### SnS2 (single layer): adjusting strain along a shortest lattice vector under uniaxial stress to reach a target minimum optical phonon frequency

This search concerns SnS2 (single layer): which strain along a shortest lattice vector under uniaxial stress gives a minimum optical phonon frequency of 185.57 cm⁻¹, within 0.60 cm⁻¹? Each run is a PBE calculation in the unnamed plane-wave code. We can only run the calculations at 0, +1, +2 and +4 %.

The first run, at 0 %, gives 187.28 cm⁻¹.

The value from the first run, made at the extreme setting, is too high. With only one direction left, we take +2 % next. The result is 182.16 cm⁻¹.

The linear estimate from the last two runs puts the target near +0.7 %. We run at +1 %, the closest setting available, and get 185.81 cm⁻¹.

With 185.81 cm⁻¹ at +1 %, the target is met. In total we needed three runs.